**Finding a target mean nearest-neighbour distance among crystals of space group Cm**

Target: a mean nearest-neighbour distance of 2.50 Å, tolerance 0.01 Å, among 12 crystals of space group Cm. The calculations use GFN1-xTB in tblite and treat one candidate at a time. The following list shows the mean atomic mass, known for all candidates.

```
candidate     mean atomic mass (u)
GaInAs2                         84
Si5SnC6                         28
AlGa3InAs3P2                    64
SiGe11                          69
WSeS                            98
Si9Sn                           37
Al2Ga2InP5                      46
Si7Sn5                          66
Ga8As7P                         70
Si4Ge                           37
Al5GaAs3P3                      44
In4As3P                         89
```

For crystals of space group Cm, earlier results link a higher mean atomic mass to a larger mean nearest-neighbour distance in most cases. The search uses this to pick candidates.

The candidate Si4Ge goes first and gives 2.43 Å. Since the value is too low, we choose Al2Ga2InP5, whose mean atomic mass is higher at 46 u. Its result is 2.41 Å. The rule of thumb fails for Al2Ga2InP5, whose result lies further from the target. Other factors than the mean atomic mass matter too. Since the value is too low, we choose AlGa3InAs3P2, whose mean atomic mass is higher at 64 u. Its result is 2.43 Å. The result stays under the target. The next candidate, Ga8As7P, has a higher mean atomic mass (70 u) and gives 2.48 Å. The result falls short of the target. We move to a higher mean atomic mass and pick GaInAs2 (84 u), which gives 2.49 Å. The value falls within the tolerance, which makes this the crystal the search looks for.